**The formation energy of crystals of space group P-6m2: a screening study**

To identify which of 11 crystals of space group P-6m2 has a formation energy of −0.923 eV/atom, within 0.050 eV/atom, candidates are calculated singly with revPBE in SIESTA 5.4.2.

Previously calculated values of volume per atom are as follows.

| candidate | volume per atom (Å³) |
|---|---|
| ZrNbN2 | 11.58 |
| Mg2Zn | 20.05 |
| Na2CuSbO4 | 15.04 |
| Na2AgSbO4 | 16.35 |
| Na2LiNbO4 | 13.53 |
| Zn2SeS | 18.43 |
| ZrHfN2 | 12.15 |
| Na2LiSbO4 | 14.26 |
| NbVN2 | 9.91 |
| HfNbN2 | 11.44 |
| Cd2SeS | 22.88 |

Earlier results for crystals of space group P-6m2 show that a larger volume per atom mostly comes with a higher formation energy. This trend guides the choice of candidates. The search starts with NbVN2, which gives −1.099 eV/atom. The value lies below the target, so HfNbN2, whose volume per atom is larger at 11.44 Å³, is calculated next. It gives −1.408 eV/atom. Contrary to expectation, HfNbN2 gave a result further from the target, so the volume per atom is not the sole determinant. The search proceeds. Since the value falls short of the target, a crystal with a larger volume per atom is chosen next. This is Na2CuSbO4, at 15.04 Å³, which gives −0.924 eV/atom. The result agrees with the target of −0.923 eV/atom within the tolerance. The search ends with this crystal.